Search among 10 crystals of three elements for a band gap of 3.3 eV, tolerance 0.2 eV. Each candidate run separately with r2SCAN+D3(BJ) in VASP 6.6.1. Before these runs, all structures were relaxed with PBE. Mean atomic mass for all candidates, known beforehand:

```
candidate  structure  mean atomic mass (u)
Zn2SeS          P3m1                  60.4
Si2GeO6           C2                  25.0
GaInAs2          R3m                  83.6
Zn6HgTe7         R3m                 106.1
Sm3InN         Pm-3m                 116.0
BaCO3           Pnma                  39.5
RbLi3O2        P-3m1                  23.0
GaInSb2        P-4m2                 107.0
In2SbN          P3m1                  91.4
CuAg2Sn         Pmm2                  99.5
```

For crystals of three elements, a higher mean atomic mass mostly goes with a smaller band gap. That is from earlier results. We use it to pick the next candidate.

First calculation, Si2GeO6: 5.1 eV. Too high. Next comes Zn2SeS, whose mean atomic mass is higher at 60.4 u. Its result is 1.9 eV. Linear estimate for mean atomic mass: 44.9 u. BaCO3 is closest among those left, with 39.5 u. Value 4.8 eV. Search stopped. The results so far and the search rule say the wanted crystal should have a mean atomic mass between 39.5 u and 60.4 u. No untried candidate falls in that range. Closest result: Zn2SeS, with 1.9 eV.